**Setting the minimum direct gap of AlGa2InO6 (Cm) through the choice of pressure**

Calculations with HSE06@PBE in GPAW 26.7.0 determine at which pressure the minimum direct gap of AlGa2InO6 (Cm) reaches 4.00 eV within 0.04 eV. Prior to these calculations, the structures were relaxed with PBE. Computations were restricted to 0, 3, 6, 9 and 12 GPa.

At 9 GPa, the first run yields 4.13 eV. Too high, but with one run the direction is unknown. A second run at 6 GPa gives 4.01 eV. This meets the target within tolerance, which ends the search.